This search runs through 12 crystals that contain gallium, one calculation at a time, until one has a Young's modulus of 112 GPa, within 7 GPa. All calculations use PET-MAD-S 1.6 in UPET. Earlier calculations already provide the formation energy of each candidate, as listed below.

| candidate | formation energy (eV/atom) |
|---|---|
| GaIn2Sb3 (I-4m2) | -0.22 |
| GaInN2 (P3m1) | -0.32 |
| Al3Ga4As4P3 (R3m) | -0.55 |
| LuGaIn2 (P4/mmm) | -0.43 |
| Sc4AlGa3N8 (P-4) | -1.35 |
| AlGa2In3As3N3 (P3m1) | -0.18 |
| Y6AlGaC2 (Fm-3m) | -0.61 |
| Ga5In2As7 (Cm) | -0.41 |
| LaAl2GaSb4 (Cm) | -0.36 |
| Ga2In3P5 (Imm2) | -0.41 |
| ScAl2GaN4 (P-42m) | -1.38 |
| ScAlGaN3 (P3m1) | -1.26 |

For crystals that contain gallium, earlier results suggest a useful rule: where the formation energy is higher, the Young's modulus is mostly lower. This helps decide which candidate to try.

1. For ScAlGaN3, tried first, the Young's modulus is 368 GPa.
2. Too high, so we move to a higher formation energy. The choice is AlGa2In3As3N3, whose formation energy is -0.18 eV/atom, and its result is 98 GPa.
3. A straight line through the last two results puts the target at a formation energy of about -0.24 eV/atom. Of the candidates left, GaIn2Sb3 comes nearest (-0.22 eV/atom), and it gives 60 GPa.
4. The rule of thumb does not hold for GaIn2Sb3, whose result moved away from the target. Other things besides the formation energy matter, so the search continues. Since the value falls short, the search moves to LuGaIn2, whose formation energy of -0.43 eV/atom is lower. It gives 87 GPa.
5. A linear estimate from the two latest results suggests a formation energy of roughly -0.62 eV/atom. Among those not yet tried, Y6AlGaC2 is nearest, with -0.61 eV/atom. Its result is 157 GPa.
6. Following a straight line through the latest pair of results gives a formation energy of about -0.49 eV/atom. At -0.55 eV/atom, Al3Ga4As4P3 is the closest candidate left, and it gives 107 GPa.

This result is within the tolerance, and so this crystal is the answer to the search.